The strain normal to the plane of SiPbSe3 (R3m) is to reach 1.2 % within 0.1 %. The biaxial strain in the (0001) plane needed is found by calculations with rev-vdW-DF2 in VASP. The available settings are limited to -1.6, -0.8, +0.8 and +1.6 %.

At -0.8 % the value is 0.9 %. Current value: too low. Because a crystal that is stretched in a plane usually gets thinner across it, the search moves to -1.6 % and obtains 1.6 %. No setting meets the target of 1.2 %. The neighbouring settings -1.6 % and -0.8 % bracket it, but neither is within tolerance. Closest is -0.8 % with 0.9 %. A linear interpolation reaches the target at about -1.14 %.